For Se (P3_221), the aim is to locate the strain along [1-100] under uniaxial stress at which the band gap equals 0.25 eV within 0.01 eV. The runs below were done with LDA in Elk 10.4.9. The geometries are taken from an earlier relaxation carried out with PBE+D3(BJ). Calculations for this entry are available only at -4.5, -3, -1.5 and 0 %.

The search begins at −1.5 %, where the result is 0.33 eV.

The value is too high so far, and with a single data point the direction is not yet known. The second run, at −4.5 %, comes out at 0.25 eV. The result lies within the allowed deviation from the target, so the search ends after two runs.